Here is how I searched the 16 crystals of space group I-4m2 for one with a minimum optical phonon frequency of 21.67 cm⁻¹, to within 3.00 cm⁻¹. Each minimum optical phonon frequency was calculated separately with PET-OMat-S in UPET 0.3.1.

Each candidate's bulk modulus was already available from earlier calculations, and the table below lists them.

```json
[
  {"candidate": "CsFeNiAs2", "bulk modulus (GPa)": 39.24},
  {"candidate": "SrLiGaP2", "bulk modulus (GPa)": 53.15},
  {"candidate": "Al5As3P2", "bulk modulus (GPa)": 72.65},
  {"candidate": "CdCu2O3", "bulk modulus (GPa)": 102.24},
  {"candidate": "Al3SbAs2", "bulk modulus (GPa)": 60.07},
  {"candidate": "Ga2InAsP2", "bulk modulus (GPa)": 64.39},
  {"candidate": "GaIn2SbAs2", "bulk modulus (GPa)": 46.78},
  {"candidate": "Ti2Mo2CN", "bulk modulus (GPa)": 192.25},
  {"candidate": "AlGa2In2As5", "bulk modulus (GPa)": 55.64},
  {"candidate": "Hg3SeS2", "bulk modulus (GPa)": 46.32},
  {"candidate": "CoNiCuMo", "bulk modulus (GPa)": 213.22},
  {"candidate": "TaGaCu4O8", "bulk modulus (GPa)": 71.36},
  {"candidate": "GeSn3C2", "bulk modulus (GPa)": 77.06},
  {"candidate": "AlB2Sb2P", "bulk modulus (GPa)": 85.49},
  {"candidate": "CoRuB2", "bulk modulus (GPa)": 267.91},
  {"candidate": "Al3P2N", "bulk modulus (GPa)": 105.49}
]
```

The choice was guided by earlier results for crystals of space group I-4m2, where those with a higher bulk modulus mostly also have a higher minimum optical phonon frequency. To begin with I took TaGaCu4O8, which gave 84.63 cm⁻¹. That is too high, so next I took a crystal with a lower bulk modulus: Hg3SeS2, whose bulk modulus is 46.32 GPa. It gave 23.66 cm⁻¹. That makes this crystal the one being looked for, and the search stops here.